## HfSn3O8 (P-4m2): finding the pressure that gives the wanted minimum direct gap

Our target is a minimum direct gap of 1.43 eV for HfSn3O8 (P-4m2), within 0.03 eV. We vary the pressure and calculate each setting with PBE in GPAW 26.7.0. We restrict the search to 0, 4, 8 and 16 GPa, since the setup allows runs at these settings only.

We start at 0 GPa and get 1.25 eV. Because the first run starts at the end of the available range and falls short of the target, the search continues only on the remaining side. Setting 8 GPa follows and yields 1.56 eV. Drawing a straight line through the last two results, we expect the target at about 4.6 GPa. The closest setting we can use is 4 GPa, which gives 1.41 eV. That meets the tolerance, and the search for 1.43 eV ends here.